**Finding the biaxial strain in the (001) plane that gives Ta2NbWO8 (Imm2) a set in-plane stress**

We sought the biaxial strain in the (001) plane at which the in-plane stress of Ta2NbWO8 (Imm2) reached -3.932 GPa to within 0.500 GPa, using PBEsol calculations in the unnamed code. Runs were possible only at -1.6, -0.8, +0.8 and +1.6 %.

At -0.8 %, the first result was -2.742 GPa. The value was too high. Since more stretching needs more tensile stress, the next run used -1.6 %, which gave -4.052 GPa.

This met the target of -3.932 GPa within the tolerance after two runs in total. Interpolated between the runs, -3.932 GPa itself corresponded to about -1.527 %.